The question here is which pressure gives SrMnSi2 (I4/mmm) a lattice parameter c of 23.11 Å, within 0.03 Å, and we settled it with MACE-MPA-0 calculations in MACE. The available runs are restricted to 0, 2, 4 and 8 GPa, and intermediate settings were not computed.

Starting at 0 GPa, we obtain 23.44 Å. It is known that pressure usually shortens the lattice parameters. As the value so far is too high, the search turned to 2 GPa, where the result was 23.27 Å. From a straight line through the two latest points, the target should lie at about 3.9 GPa. The closest setting, 4 GPa, gives 23.12 Å. With this the target of 23.11 Å is met within the tolerance, and the search is complete.